Goal: find which of 12 crystals that contain nickel has a Young's modulus of 95.9 GPa, within 7.0 GPa. The Young's modulus is calculated for one candidate at a time with PET-OMat-S in UPET.

Earlier calculations give the volume per atom of every candidate:

```
candidate             volume per atom (Å³)
Al8CoNiRh2Ru4 (Cmmm)                13.179
Mg3Ni (Cu3Au type)                  17.595
Fe2Ni2PdPt3 (Pmm2)                  13.638
Co2NiPd2 (R3m)                      12.813
AlCo2Ni (C2/m)                      11.388
Ni3PdPt4 (P4mm)                     13.875
In2CoNi2 (P3m1)                     16.035
CoNi2Pd (P4/mmm)                    11.998
MnNi2Pt (Cmmm)                      12.764
NiIr3 (P4/mmm)                      13.629
CoNi2PdPt (Pm)                      12.936
Ni3PdPt2SiGe2 (Pm)                  13.732
```

In crystals that contain nickel, volume per atom is a useful guide, since earlier results mostly pair a larger volume per atom with a lower Young's modulus.

A first calculation for Fe2Ni2PdPt3 gives 207.4 GPa. Since the value is too high, In2CoNi2 is tried next for its larger volume per atom of 16.035 Å³. It gives 71.2 GPa. To raise the result, the next crystal has a smaller volume per atom: Ni3PdPt4, at 13.875 Å³. Its calculation gives 196.5 GPa. Search closed without a match. The results so far and the search rule put the wanted volume per atom between 13.875 Å³ and 16.035 Å³, but no untried candidate falls in that range. Closest: In2CoNi2, at 71.2 GPa.